## Mean nearest-neighbour distance of YGaN2 (P-4m2) as a function of pressure

Task: find the pressure at which YGaN2 (P-4m2) has a mean nearest-neighbour distance of 2.0518 Å, give or take 0.0020 Å. Each run uses PBEsol in VASP. We can only run the calculations at 0, 2.5, 5 and 7.5 GPa.

At 0 GPa, the starting point, the value is 2.0641 Å. The current value is too high. It is known that pressure usually brings the atoms closer together. This points towards 5 GPa, which gives 2.0394 Å. On a straight line through the last two results, the target lies at about 2.5 GPa. At 2.5 GPa, the nearest available setting, we get 2.0513 Å. This meets the target of 2.0518 Å. We stop here.